We search 12 crystals that contain tin for a formation energy of −0.582 eV/atom, within 0.080 eV/atom, with one revPBE calculation in VASP per candidate. Values of mean nearest-neighbour distance for all candidates, taken from earlier calculations, are as follows.

\begin{tabular}{lr}
\hline
candidate & mean nearest-neighbour distance (Å) \\
\hline
Zn5SnS6 (P3m1) & 2.41 \\
Sr4Sn2BiSbP4 (I4mm) & 2.72 \\
SnSiO4 (P2\_1/c) & 1.84 \\
SnPbBiSb (R3m) & 3.19 \\
Si2Ge3Sn (I-4m2) & 2.50 \\
SnPbBiP (R3m) & 2.83 \\
Ge2Sn3C (P3m1) & 2.41 \\
GeSnO4 (P2\_1/c) & 1.95 \\
GeSnO4 (C2) & 1.86 \\
Si2Ge3Sn (C222\_1) & 2.49 \\
SiGe2Sn3 (P3m1) & 2.62 \\
SnSiO4 (C2) & 1.77 \\
\hline
\end{tabular}

For crystals that contain tin, earlier results indicate that the formation energy is mostly higher where the mean nearest-neighbour distance is larger. This guides the choice.

SnPbBiSb comes first and gives 0.137 eV/atom.

This is too high, so a crystal with a smaller mean nearest-neighbour distance follows: SnPbBiP (2.83 Å), which gives 0.219 eV/atom.

The result for SnPbBiP moved away from the target, against the rule of thumb, so the mean nearest-neighbour distance is not all that counts. The search continues. Since the result is too high, we turn to a smaller mean nearest-neighbour distance and take Zn5SnS6 (2.41 Å). It gives −0.633 eV/atom.

This crystal matches the target of −0.582 eV/atom within tolerance and is the one sought, found after three runs.